At which share of Al replaced by In does the mean nearest-neighbour distance of Al3GaO6 (R3) reach 1.870 Å, within 0.009 Å? Calculations with PBEsol in VASP 6.6.1 answer this. Only a discrete set of settings can be examined here, namely 0, 33.3, 66.7 and 100 %.

Starting at 66.7 %, we find 1.958 Å. Too high, then. To learn which way the value moves, a second run is made at 0 %, yielding 1.873 Å. That is within the tolerance, and the search stops here.